**Selecting among crystals that contain magnesium by density**

The aim is to find, among 10 crystals that contain magnesium, one whose density equals 5.58 g/cm³ within 0.10 g/cm³. Candidates are calculated one at a time with PBEsol, using VASP.

The table below gives the known mean atomic mass for every candidate.

```json
[
  {"candidate": "Mg5AgAu6 (P3m1)", "mean atomic mass (u)": 117.6},
  {"candidate": "YMg (P-6m2)", "mean atomic mass (u)": 56.6},
  {"candidate": "MgMnTe2 (P-3m1)", "mean atomic mass (u)": 83.6},
  {"candidate": "MgCdTeS (Cm)", "mean atomic mass (u)": 74.1},
  {"candidate": "LaMg4Si3 (P4/mmm)", "mean atomic mass (u)": 40.0},
  {"candidate": "Mg2BeCdS4 (Cm)", "mean atomic mass (u)": 37.3},
  {"candidate": "Mg3ZnCd2Se6 (P1)", "mean atomic mass (u)": 69.7},
  {"candidate": "MgVBiO5 (P2_1/c)", "mean atomic mass (u)": 45.5},
  {"candidate": "MgZnSe2 (Pca2_1)", "mean atomic mass (u)": 61.9},
  {"candidate": "MgCr2Se4 (spinel)", "mean atomic mass (u)": 63.5}
]
```

For crystals that contain magnesium, earlier results indicate that the density is mostly higher where the mean atomic mass is higher. This trend guides the search.

The calculation begins with LaMg4Si3 and yields 3.17 g/cm³.

Being below the target, the result calls for a higher mean atomic mass. The next candidate, MgCr2Se4 at 63.5 u, gives 4.94 g/cm³.

The linear estimate from the last two results places the target near a mean atomic mass of 72.0 u. The closest remaining candidate is MgCdTeS, at 74.1 u, which yields 4.38 g/cm³.

The result for MgCdTeS moved away from the target, against the rule of thumb, so the mean atomic mass is not the only factor. The search continues. Since the result falls short of the target, the next candidate has a higher mean atomic mass. This is MgMnTe2 (83.6 u), which gives 5.65 g/cm³.

MgMnTe2 meets the target with 5.65 g/cm³, after four runs.